### Search among crystals that contain platinum for a wanted longitudinal speed of sound

The search covers 13 crystals that contain platinum. Sought: a longitudinal speed of sound of 4.839 km/s within 0.070 km/s, calculated with PET-OMat-S in UPET, one candidate per run. Each candidate's mean atomic mass is already available:

```
candidate       structure  mean atomic mass (u)
Nb2Al3Pt         P6_3/mmc                 76.97
Ni7PtSi8               Cm                 51.91
Ni2AuPtSi2           P3m1                 94.27
Co2Cu2Pt              R3m                 88.01
YPtBi        half-Heusler                164.32
FeNi6Pt            P4/mmm                 75.39
Co5CuPt2             P3m1                 93.55
MnNi4Pd2Pt           P4mm                 87.20
NiPt               P4/mmm                126.89
SrPtSi3              I4mm                 73.39
Al3CuPtRh3           P4mm                 81.04
Fe7CoNi5Pt           P4mm                 67.03
Ti4Ni3PtSi4         P-43m                 56.25
```

For crystals that contain platinum, mean atomic mass and longitudinal speed of sound have mostly moved in opposite directions in earlier results: a higher mean atomic mass, a lower longitudinal speed of sound. Candidates are picked accordingly.

Starting with Al3CuPtRh3, the longitudinal speed of sound comes out as 5.449 km/s. The result is too high. The next candidate is Ni2AuPtSi2, with a higher mean atomic mass of 94.27 u. It gives 4.214 km/s. Linear estimate from the last two results: mean atomic mass about 87.57 u. Closest remaining candidate MnNi4Pd2Pt (87.20 u) gives 4.859 km/s. That matches the target within tolerance. The search ends with this crystal.